Runs with PBE in VASP 6.6.1 were made to find the biaxial strain in the (001) plane at which Sr2WO5 (Pnma) had a minimum direct gap of 2.94 eV, within 0.01 eV. Calculations could be carried out only at 0, +1, +2 and +3 %.

At +1 %, the first run gave 2.86 eV.

As the value fell short of the target and one run could not show the direction, a second run was made at 0 %. It returned 2.85 eV.

The last step had gone the wrong way, so the next run was made at +2 %, on the other side. It gave 2.90 eV.

From the last two runs, a linear estimate placed the target near +3.6 %. The nearest available setting, +3 %, gave 2.94 eV.

This value was accepted as within the tolerance, which ended the search.